# Screening crystals that contain titanium for a set shear modulus

Using PET-OMat-S in UPET 0.3.1, we calculate the shear modulus of 14 crystals that contain titanium, one at a time, until we find one at 81 GPa within 3 GPa. From earlier calculations, we already know the formation energy of each candidate. The table below lists these values.

```
candidate            formation energy (eV/atom)
TiNb (Cmmm)                                0.04
HfTiSiGe (Pm)                             -0.67
TiTaAlMo (F-43m)                          -0.22
TiTaRe2 (P4mm)                            -0.22
Ti4NbN5 (I4/m)                            -1.61
Ti2WSiC4 (P3m1)                            0.04
Ti3Ge (Pm-3n)                             -0.41
TiV2Fe3 (P-3m1)                           -0.22
Ti2VNiSi4 (Pm)                            -0.45
TiAlNiCu (P4mm)                           -0.36
HfTiRu4Si4 (P4/mmm)                       -0.61
HfTiCuSb3 (Pmm2)                          -0.30
TiAl2CoPt2 (Amm2)                         -0.76
Ti4ZnGaC2 (P-6m2)                         -0.69
```

We can use what earlier results tell us about crystals that contain titanium. In these, the ones with a higher formation energy mostly have a lower shear modulus, and this steers the search.

First up is TiAlNiCu. Its shear modulus is 31 GPa. The result is below the target. We therefore move to a lower formation energy and try TiAl2CoPt2 (-0.76 eV/atom), which gives 81 GPa. So this crystal is the one we were searching for, and we can stop here.